Which of 11 crystals that contain silicon has a formation energy of −0.69 eV/atom, within 0.10 eV/atom? The formation energy is calculated for one candidate at a time with HSE06 in VASP.

The mean atomic mass of each candidate is already known:

```
candidate,mean atomic mass (u)
Cu2SiS3 (Cc),42
SiN (Pnnm),21
CdCu2SiTe4 (Aem2),97
Si5SnN8 (Pm),27
BaSiF6 (R-3m),35
Y3Si5N9O (Pbcm),31
PdPtSi (half-Heusler),110
Cu2HgSiTeSeS2 (Cm),78
Cd4SiGeO8 (P2/m),48
ZrSiS4 (I4_1/amd),41
ZrSiO4 (F-43m),31
```

In earlier results for crystals that contain silicon, those with a higher mean atomic mass mostly showed a higher formation energy. Candidates are chosen with this in mind.

The first calculation, of CdCu2SiTe4, yields −0.29 eV/atom. The value is too high. Cd4SiGeO8 is calculated next, because its mean atomic mass of 48 u is lower. The result is −1.54 eV/atom. From the last two results, a linear estimate gives a mean atomic mass of about 81 u. The closest candidate left is Cu2HgSiTeSeS2 (78 u), which gives −0.39 eV/atom. No untried candidate has a mean atomic mass between 48 u and 78 u, the interval in which the sought crystal is expected to lie according to the results so far and the rule guiding the search. The search therefore closed with Cu2HgSiTeSeS2 as the closest case, at −0.39 eV/atom.